Identification of a crystal with a specified Debye temperature among crystals that contain magnesium

A crystal with a Debye temperature of 685.54 K, within a tolerance of 20.00 K, is sought among 10 crystals that contain magnesium. Calculations are performed one crystal at a time, with SevenNet-l3i5 in SevenNet. Known values of the mean atomic mass for all candidates are given in the following table.

| candidate | structure | mean atomic mass (u) |
|---|---|---|
| Mg3NiSi2O8 | Pmc2_1 | 22.6 |
| MgCdPb2As4 | I-4 | 106.4 |
| Mg5ZnAl2 | Amm2 | 30.1 |
| MgSc4ZnO8 | F-43m | 28.4 |
| Mg4Ga2O7 | P6_3/mmc | 26.8 |
| Mg2GaNi3 | R-3m | 49.1 |
| Mg4Sb2O | I4/mmm | 51.0 |
| MgHg4Te4Se | I-4 | 141.6 |
| MgCd2S3 | P3m1 | 57.6 |
| MgCdPb2N4 | I-4 | 75.9 |

For crystals that contain magnesium, earlier results indicate that the Debye temperature is mostly lower where the mean atomic mass is higher. The candidates are chosen on this basis. Starting with Mg4Ga2O7, a value of 520.88 K was obtained. Being below the target, the result points to a lower mean atomic mass. For Mg3NiSi2O8 (mean atomic mass 22.6 u), the calculation gave 673.95 K. With this result inside the tolerance, the search among the crystals was concluded after two runs.